We calculate the volume per atom of GaIn3Se2S2 (R3m) with PBE+D3(BJ) in VASP 6.6.1 at several values of the biaxial strain in the (0001) plane until it equals 27.1 Å³ within 0.1 Å³. Runs are possible only at 0, +1, +2 and +3 %.

Start at 0 %, which gives 26.4 Å³.

Because stretching a crystal usually gives it more volume, a value that is too low calls for +2 %. Result: 27.1 Å³. The result is close enough to 27.1 Å³, so the search is complete after two runs.